## Matching a required formation energy within crystals that contain tellurium

There are 9 crystals that contain tellurium to choose from, and the goal is a formation energy of -1.004 eV/atom within 0.030 eV/atom. Candidates are calculated in turn with PBEsol in VASP.

The table below gives the known mean atomic mass of each candidate.

| candidate | structure | mean atomic mass (u) |
|---|---|---|
| Cs2K3AgTeO2 | P-4m2 | 72 |
| VMoTe4 | P2/m | 110 |
| Mg4Te2SeS | Pmm2 | 58 |
| ZnPb3Te4 | R-3m | 150 |
| CaGaInTe4 | I-4 | 105 |
| Sn4TeSe2S | Pmm2 | 99 |
| K2TeO3 | P-3 | 42 |
| Sb2Te3 | Immm | 125 |
| PtWTe2S2 | Cm | 116 |

Among crystals that contain tellurium, a higher mean atomic mass has mostly gone with a higher formation energy in earlier results, so the next candidate is chosen accordingly.

For K2TeO3, the first candidate, the result is -1.563 eV/atom. Too low. The next candidate is Cs2K3AgTeO2, whose mean atomic mass is higher at 72 u, and it gives -0.995 eV/atom. This is close enough to -1.004 eV/atom, and the search ends here after two runs.